**Crystals that contain silver screened for a target elastic constant C12**

Task: among 12 crystals that contain silver, find one with an elastic constant C12 of 75.1 GPa ± 5.0 GPa. Candidates are calculated one by one with MACE-MPA-0 in MACE. From earlier calculations, the formation energy is available for every candidate. These values are tabulated below.

```
candidate	structure	formation energy (eV/atom)
Ti3Ag2P6TeO24	R3	-2.352
AlGaAg2S4	I-4	-0.648
MnAgPtPb	F-43m	0.068
AlCo2Ag	P-6m2	0.075
Cu3Ag3Sn2	R-3m	0.068
AgAuPb2	Heusler	0.035
Ti6AgIr	Pm-3	-0.259
Co3Ag	I4/mmm	0.358
Cs2K3AgTeO2	P-4m2	-1.031
Cu2AgPt	I-4m2	-0.011
Cu2AgRu	I-4m2	0.435
Ca2GaAgTe4	I-42m	-0.816
```

The selection was guided by earlier results for crystals that contain silver, according to which those with a higher formation energy mostly have a higher elastic constant C12.

The search begins with AlCo2Ag, which gives 125.1 GPa. Since the result is too high, Ca2GaAgTe4 follows, its formation energy being lower at −0.816 eV/atom. It gives 26.1 GPa. Linear estimate: formation energy about −0.375 eV/atom. The closest remaining candidate is Ti6AgIr, at −0.259 eV/atom. Result: 122.5 GPa. A straight line through the last two results puts the target at a formation energy of about −0.533 eV/atom. Of those left, AlGaAg2S4 comes nearest (−0.648 eV/atom) and gives 54.0 GPa. The search was concluded with no match found. A formation energy between −0.648 eV/atom and −0.259 eV/atom is expected for the wanted crystal, based on the results obtained and the rule followed, and the untried candidates were checked against that range without success. Nearest result: AlGaAg2S4, 54.0 GPa.